# Matching a chosen band gap among crystals that contain germanium: a worked exercise

Problem: which of 9 crystals that contain germanium has a band gap of 7.23 eV, within 0.20 eV? We calculate the band gap one candidate at a time, with mBJ in VASP 6.6.1. The crystal structures were relaxed beforehand with r2SCAN.

The following table lists the mean atomic mass of each candidate, which is known beforehand.

| candidate | mean atomic mass (u) |
|---|---|
| Si2GeSnO8 (P-1) | 31 |
| NaGeI3 (R3m) | 95 |
| Ge3SnTe4 (Pmmm) | 106 |
| Y3GeN3O2 (Fmm2) | 46 |
| Hf3GeO8 (P-43m) | 61 |
| SiGeO4 (P6_3mc) | 27 |
| HfGeSn2O8 (Pmmm) | 51 |
| Si5Ge2PbC4 (R3) | 45 |
| Cd2SiGeO6 (P2_1/c) | 42 |

Earlier results give us a guide for crystals that contain germanium. In them, the mean atomic mass and the band gap mostly move in opposite directions. So a higher mean atomic mass points to a smaller band gap.

A first calculation for NaGeI3 yields a band gap of 1.39 eV. That value is too low. A lower mean atomic mass should help, so we try SiGeO4 (27 u). The result is 7.10 eV. That is close enough to 7.23 eV. This crystal is our answer.